### GaCuSe2 (Pmn2_1): volume per atom against biaxial strain in the (100) plane

Runs with PET-MAD-S 1.6 in UPET are used to find the biaxial strain in the (100) plane at which GaCuSe2 (Pmn2_1) reaches a volume per atom of 22.346 Å³. A deviation of up to 0.040 Å³ is accepted. The runs are limited to -1, 0, +1 and +2 %.

A run at −1 % comes first. It gives 21.810 Å³. The current value is too low. The next setting follows from physics, because stretching a crystal usually gives it more volume. We choose 0 %. It yields 22.074 Å³. A straight line through the two latest points suggests +1.0 %. Running at +1 %, as close as the settings allow, gives 22.328 Å³. The run at +1 % gives 22.328 Å³, which meets the target of 22.346 Å³. The search took three runs.